Candidates: 8 crystals of space group I4/mcm. Wanted: a band gap of 4.21 eV, tolerance 0.20 eV. The band gap is computed candidate by candidate with rSCAN in GPAW. The input structures had been relaxed with PBEsol first.

Candidates and their known mean atomic mass:

| candidate | mean atomic mass (u) |
|---|---|
| SrHfO3 | 63 |
| SrTiO3 | 37 |
| SrZrO3 | 45 |
| BaZrO3 | 55 |
| InTlSe2 | 119 |
| GaPt3 | 164 |
| AlTlF4 | 51 |
| CsInSe2 | 101 |

For crystals of space group I4/mcm, earlier results link mean atomic mass and band gap. A higher mean atomic mass mostly means a smaller band gap. The next candidate is chosen on that basis.

Starting candidate: BaZrO3, with 3.82 eV.

That is too low. Next comes a crystal with a lower mean atomic mass: SrZrO3, at 45 u. It gives 4.26 eV.

This crystal fits. The search is complete after two runs.